# Locating a desired value of electron affinity among sheets that contain selenium

Among 9 sheets that contain selenium, a crystal with an electron affinity of 3.9 eV, within 0.1 eV, was sought by calculating the electron affinity of one candidate after another with r2SCAN+D3(BJ) in the unnamed plane-wave code.

Values of the band gap from earlier calculations are available for all candidates and are given in the table.

| candidate | form | band gap (eV) |
|---|---|---|
| Al2Se5 | 4 layers | 1.6 |
| Hf2TiSe4S2 | 2 layers | 0.4 |
| Hf3Se5S | single layer | 1.0 |
| Hf2SeS3 | 2 layers | 1.2 |
| TiSn3SeS7 | single layer | 0.8 |
| Sn3Se4S2 | 2 layers | 1.3 |
| ZrHf2Se4S2 | single layer | 1.1 |
| Nb3ReSe8 | single layer | 0.2 |
| Hf3SeS5 | 2 layers | 1.3 |

Among sheets that contain selenium, a larger band gap has in earlier results mostly gone with a smaller electron affinity, which served as a guide in choosing the next candidate.

For Hf2SeS3, the first crystal calculated, the electron affinity is 5.1 eV. This is too high, so a crystal with a larger band gap is taken next: Sn3Se4S2, with a band gap of 1.3 eV. It gives 5.2 eV. The result for Sn3Se4S2 moved away from the target, contrary to the rule of thumb, which shows that the band gap is not the only factor. Since the value exceeds the target, the next candidate is Al2Se5, whose band gap is larger at 1.6 eV. Its result is 3.9 eV. Its result meets the target of 3.9 eV within the tolerance, which identifies it as the crystal sought.